Using PET-MAD-S 1.6 in UPET 0.3.1, I search for the strain along [0001] under uniaxial stress that gives Al5C3N (P6_3/mmc) a volume per atom of 11.00 Å³, with a tolerance of 0.02 Å³. Runs are possible at -2, -1, 0, +1 and +2 %, and at no settings outside this list.

I start at -1 %, which gives 11.07 Å³. At this point the result was too high. It is known that stretching a crystal usually gives it more volume, so the next run used -2 % and gave 11.00 Å³. The search is complete after two runs, as the result falls within the tolerance.